The question was which of 8 crystals of space group I4_1/amd would give a maximum zone-centre phonon frequency without LO shift of 360 cm⁻¹, with a tolerance of 10 cm⁻¹. Candidates were calculated one after the other with MACE-MPA-0 in MACE 0.3.16.

The table below gives the mean nearest-neighbour distance for each candidate, taken from calculations made earlier.

| candidate | mean nearest-neighbour distance (Å) |
|---|---|
| AuO2 | 2.07 |
| CoPdSi4 | 2.36 |
| NaNdO2 | 2.41 |
| CaLi4N2 | 2.02 |
| TiV | 2.69 |
| SrLi4N2 | 2.06 |
| BaLi4N2 | 2.10 |
| Sc2N | 2.23 |

Previous results for crystals of space group I4_1/amd pointed to a lower maximum zone-centre phonon frequency without LO shift in those with a larger mean nearest-neighbour distance, and this served as the guide for the search. BaLi4N2 was taken first, and its maximum zone-centre phonon frequency without LO shift came out at 631 cm⁻¹. That was too high, so a crystal with a larger mean nearest-neighbour distance came next: NaNdO2, whose mean nearest-neighbour distance was 2.41 Å. It gave 366 cm⁻¹. This crystal met the requirement, and no further candidates were checked.